**Determination of the biaxial strain in the (100) plane at which Zr2SiGeO8 (P-4m2) attains a target minimum direct gap**

The biaxial strain in the (100) plane at which the minimum direct gap of Zr2SiGeO8 (P-4m2) reaches 8.85 eV, within 0.02 eV, was sought by calculations at the GLLB-SC level with GPAW. The geometries used were obtained from a preceding relaxation with PBEsol. Runs are available at -1.5, 0, +1.5 and +3 % only.

At 0 %, a value of 8.79 eV was obtained in the first run. With the value below the target and only one run available, a second point was required. At +3 %, 8.32 eV was obtained. As the last step was in the wrong direction, -1.5 %, on the other side, was tried next. The result was 8.85 eV. This lies within the tolerance, and the search is ended.

In the table below, each run described above is given in the order of execution.

| strain (%) | minimum direct gap (eV) |
|---|---|
| 0 | 8.79 |
| 3 | 8.32 |
| -1.5 | 8.85 |